Among 8 single layers that contain chlorine, one with a minimum direct gap of 5.5 eV is sought. The tolerance is 0.2 eV. Candidates are calculated one after another with r2SCAN+rVV10 in the unnamed plane-wave code. The table shows the mean nearest-neighbour distance for each candidate. These values were obtained in earlier calculations.

```json
[
  {"candidate": "Sc2CCl2", "mean nearest-neighbour distance (Å)": 2.431},
  {"candidate": "Ti4BrN4Cl3", "mean nearest-neighbour distance (Å)": 2.157},
  {"candidate": "LiBiBr2Cl2", "mean nearest-neighbour distance (Å)": 2.670},
  {"candidate": "MgCl2", "mean nearest-neighbour distance (Å)": 2.500},
  {"candidate": "TiAsCl", "mean nearest-neighbour distance (Å)": 2.506},
  {"candidate": "Hf4BrN4Cl3", "mean nearest-neighbour distance (Å)": 2.289},
  {"candidate": "ZnCl2", "mean nearest-neighbour distance (Å)": 2.455},
  {"candidate": "Ti2BrN2Cl", "mean nearest-neighbour distance (Å)": 2.172}
]
```

Within single layers that contain chlorine, the minimum direct gap is mostly larger where the mean nearest-neighbour distance is larger. This rule from earlier results directs the search. Ti2BrN2Cl is calculated first. It gives 0.9 eV. The result is too low. So the search turns to a larger mean nearest-neighbour distance. The choice is MgCl2, at 2.500 Å. Its result is 7.0 eV. By a straight line through the last two points, the target lies near a mean nearest-neighbour distance of 2.419 Å. Of the candidates left, Sc2CCl2 is closest, with 2.431 Å. It yields 1.5 eV. Too low a value calls for a larger mean nearest-neighbour distance. The next candidate is ZnCl2, at 2.455 Å. The result is 5.4 eV. The tolerance is met. The search ends after four runs.